Crystals of space group P3m1 screened for effective electron mass

To identify a crystal with an effective electron mass of 0.074 mₑ (tolerance 0.009 mₑ) among 9 crystals of space group P3m1, candidates were calculated sequentially with SCAN in GPAW.

Values of band gap for each candidate, from earlier calculations, are listed below.

```json
[
  {"candidate": "GaBN2", "band gap (eV)": 3.589},
  {"candidate": "Al3AsP2", "band gap (eV)": 1.674},
  {"candidate": "Zn2Cd2SeS3", "band gap (eV)": 1.580},
  {"candidate": "AlBN2", "band gap (eV)": 4.854},
  {"candidate": "GaAlN2", "band gap (eV)": 3.328},
  {"candidate": "Zn2TeS", "band gap (eV)": 0.693},
  {"candidate": "GaInN2", "band gap (eV)": 0.603},
  {"candidate": "InBN2", "band gap (eV)": 1.162},
  {"candidate": "Zn2TeSe", "band gap (eV)": 0.949}
]
```

For crystals of space group P3m1, earlier results indicate that a larger band gap mostly goes with a larger effective electron mass. The next candidate is chosen on this basis.

GaAlN2 is calculated first and gives 0.239 mₑ. Too high. Moving to a smaller band gap, the next run is Zn2Cd2SeS3 (band gap 1.580 eV), with a result of 0.154 mₑ. Above target. Next is GaInN2, with a smaller band gap (0.603 eV). Result: 0.078 mₑ. This meets the target of 0.074 mₑ, so the search ends with this crystal after three runs.